The 11 candidates are crystals that contain indium, and the aim is a longitudinal speed of sound of 5.97 km/s within 0.10 km/s. Calculations use PET-OMat-S+D3(BJ) in UPET, one candidate per run. Each candidate's mean atomic mass is known from the start. The values are as follows.

```
candidate          mean atomic mass (u)
Ga3In2N5 (R3m)                     50.9
In5AsP4 (Imm2)                     77.3
InAgBr4 (P2_1/c)                   90.4
GaIn2N3 (Immm)                     56.9
Sc2Ga3InN6 (P3m1)                  41.5
AlInBiAs (R3m)                    106.4
Al3InSbAsP2 (Pm)                   56.8
ScInCu2O4 (R-3m)                   43.9
AlGaInSb2As (Pm)                   88.3
MgZnIn2Si2N6 (P1)                  38.3
In2BN3 (Cmc2_1)                    47.1
```

The choice was guided by earlier results for crystals that contain indium: where the mean atomic mass is higher, the longitudinal speed of sound is mostly lower. The first candidate is Sc2Ga3InN6, with a longitudinal speed of sound of 7.44 km/s. Above target, so the next candidate has a higher mean atomic mass: GaIn2N3 at 56.9 u, giving 6.29 km/s. The value lies above the target. A higher mean atomic mass is therefore sought, and In5AsP4, at 77.3 u, gives 4.54 km/s. No crystal was found after three runs. A mean atomic mass between 56.9 u and 77.3 u is indicated by the results and by the rule that guided the search. No untried candidate lies in this interval. The nearest value obtained was 6.29 km/s, for GaIn2N3.